Share of Ca replaced by Mg needed for a chosen volume per atom in CaO (rock salt)

Target: a volume per atom of 11.2 Å³ for CaO (rock salt), within 0.2 Å³. I vary the share of Ca replaced by Mg and calculate with PBE, using SIESTA. My choice is limited to 0, 25, 50, 75 and 100 %.

I begin with 0 % and get 14.2 Å³. Since the first run sat at an extreme setting and gave too high a value, only one direction is left to search. The next run used 25 %. It gave 13.3 Å³. From a straight line through the last two runs: about 83 %. Next run at 75 %, the closest I can use. Result: 11.1 Å³. That is within the tolerance, so I stop here.